For In2O3 (R-3c) I wanted the share of In replaced by Y at which the lattice parameter c reaches 14.5656 Å, within 0.0300 Å. I searched for it with r2SCAN calculations in the unnamed code. The settings are limited to 0, 25, 50, 75 and 100 %, so any run has to use one of them.

I started at 75 %, which gave 14.9752 Å. The value is too high, and one run alone does not show the direction. A second run at 25 % gave 14.7287 Å. The value moved the right way, not far enough. At 0 %, further on, I got 14.5621 Å. Since this lies within the tolerance, no further runs were needed. The search took three runs in total.